Problem: from 12 crystals that contain silicon, find a crystal with a mean nearest-neighbour distance of 1.829 Å (tolerance 0.030 Å). The mean nearest-neighbour distance is computed with PBEsol in VASP 6.6.1 for one candidate at a time.

The following table gives the known mean atomic mass of every candidate.

```
candidate,structure,mean atomic mass (u)
Zr2TiNbSi4,Pmm2,54
MgGa2SiAs4,Aem2,61
Mg2SiGeO6,R3,25
CaMgSi2O6,C2/c,22
Ti2NbVSi4,Pmmm,44
Ni3PtSi4,R3,60
TiSiO4,Cmmm,23
Ti2WSi2,P4/mbm,67
CoNi3Si8,Pmmm,38
Pd2Ir2SiGe,P-6m2,116
Zn2Cu4SiGeSe8,Amm2,70
SiGe,Iba2,50
```

Among crystals that contain silicon, earlier results show a common trend: the higher the mean atomic mass, the larger the mean nearest-neighbour distance, in most cases. This trend directs the search.

The search begins with CaMgSi2O6, and the result is 1.736 Å. The last value is too low. Choosing a higher mean atomic mass leads to TiSiO4, with a mean atomic mass of 23 u, which gives 1.826 Å. This crystal is the one sought, and the search ends.